The aim is to find which of 8 films that contain palladium has a surface energy of 1.286 J/m², within 0.030 J/m². The surface energy is calculated for one candidate at a time, with LDA in the unnamed plane-wave code.

The table below lists the mean nearest-neighbour distance for each candidate. The values come from earlier calculations.

| candidate | crystal structure | film | mean nearest-neighbour distance (Å) |
|---|---|---|---|
| NiPdGe2(010) | Pmc2_1 | 5.9 Å | 2.384 |
| NiPdSi2(010) | P2_1/m | 10.1 Å | 2.270 |
| LaPd2As2(100) | I4/mmm | 12.7 Å | 2.597 |
| Co3Pd2PtO6(100) | C2/m | 6.3 Å | 1.805 |
| Pd2Si(10-10) | P-62m | 16.7 Å | 2.405 |
| PdPtSi2(010) | Pmc2_1 | 5.9 Å | 2.348 |
| Co2Ni2Pd(110) | I4mm | 7.1 Å | 2.364 |
| ThPd2Si2(100) | I4/mmm | 4.2 Å | 2.506 |

Earlier results for films that contain palladium show that those with a larger mean nearest-neighbour distance mostly have a lower surface energy. This guides the choice of candidates.

1. Beginning with ThPd2Si2(100), the calculated surface energy is 1.858 J/m².
2. Since the result lies above the target, a crystal with a larger mean nearest-neighbour distance is taken next: LaPd2As2(100), at 2.597 Å, which gives 1.298 J/m².

The target was 1.286 J/m², and this result lies within the tolerance. This crystal is therefore the one that was sought.